Picking one of the crystals of space group R3m that contain phosphorus by its bulk modulus

We have 13 crystals of space group R3m that contain phosphorus. We want one with a bulk modulus of 42 GPa, give or take 1 GPa. Each candidate is calculated in turn with PET-OMat-S in UPET. For each candidate, earlier calculations provide the volume per atom. These values are collected below.

```json
[
  {"candidate": "Ga5As4P", "volume per atom (Å³)": 23.211},
  {"candidate": "Al2In5Sb2P5", "volume per atom (Å³)": 27.344},
  {"candidate": "Al5Sb4P", "volume per atom (Å³)": 28.233},
  {"candidate": "AlGa3InP5", "volume per atom (Å³)": 21.931},
  {"candidate": "Ga3In2As4P", "volume per atom (Å³)": 25.547},
  {"candidate": "In5As4P", "volume per atom (Å³)": 29.011},
  {"candidate": "Al3GaInP5", "volume per atom (Å³)": 21.915},
  {"candidate": "Y2ZnP2Br2", "volume per atom (Å³)": 28.084},
  {"candidate": "Al5As4P", "volume per atom (Å³)": 22.989},
  {"candidate": "Al7As6P", "volume per atom (Å³)": 23.148},
  {"candidate": "InBSbP", "volume per atom (Å³)": 22.290},
  {"candidate": "AlB4PN4", "volume per atom (Å³)": 7.960},
  {"candidate": "In4Sb2AsP", "volume per atom (Å³)": 32.207}
]
```

The trend holds within crystals of space group R3m that contain phosphorus. Earlier results link a larger volume per atom to a lower bulk modulus in most cases. So the volume per atom guides the choice. We calculate In5As4P first. Its bulk modulus is 50 GPa. The last result is too high. So the next candidate has a larger volume per atom: In4Sb2AsP, at 32.207 Å³. It gives 42 GPa. This crystal is the one sought. The search took two runs.